The question for NaLaZn2Cd2P4 (Pm) is at which strain along [010] under uniaxial stress its volume per atom reaches 21.89 Å³, within 0.01 Å³. I am answering it with CHGNet 0.3.0 calculations in the chgnet package. My runs are restricted to 0, +1, +2 and +3 %.

I started at 0 %, which gives 21.85 Å³. The value so far was too low. Since stretching a crystal usually gives it more volume, I moved to +2 %, on the side this points to, and obtained 21.93 Å³. Drawing a straight line through the last two results, I estimate the target at roughly +1.0 %. I ran the closest available setting, +1 %, and got 21.90 Å³. This meets the target within the tolerance, so I concluded the search after three runs.